Selecting from crystals of three elements by mean nearest-neighbour distance

Among 9 crystals of three elements, we look for one with a mean nearest-neighbour distance of 2.80 Å, within 0.03 Å. The mean nearest-neighbour distance is calculated with LDA in Quantum ESPRESSO for one candidate after another.

The following table gives the mean atomic mass of all candidates, known before the search begins.

| candidate | structure | mean atomic mass (u) |
|---|---|---|
| CdHg3Te4 | P-43m | 153.1 |
| W2MoGe6 | C222 | 99.9 |
| TaMoC2 | P-3m1 | 75.2 |
| WSiC2 | Pm | 59.0 |
| Zn4TeO7 | F-43m | 41.8 |
| GaInP2 | P-4m2 | 61.6 |
| VWSi2 | Pmmm | 72.7 |
| VCoSn | half-Heusler | 76.2 |
| Ga4Sb3P | P-43m | 84.4 |

A useful guide comes from earlier results for crystals of three elements. Those with a higher mean atomic mass mostly have a larger mean nearest-neighbour distance, so we pick candidates with this in mind.

Our first candidate, VWSi2, has a mean nearest-neighbour distance of 2.49 Å. The value lies below the target. Moving to a higher mean atomic mass, we calculate W2MoGe6, whose mean atomic mass is 99.9 u, and get 2.62 Å. The result is below the target. We therefore try CdHg3Te4, with a higher mean atomic mass of 153.1 u, and obtain 2.79 Å. The search is finished, since this crystal comes close enough to 2.80 Å. It took three runs.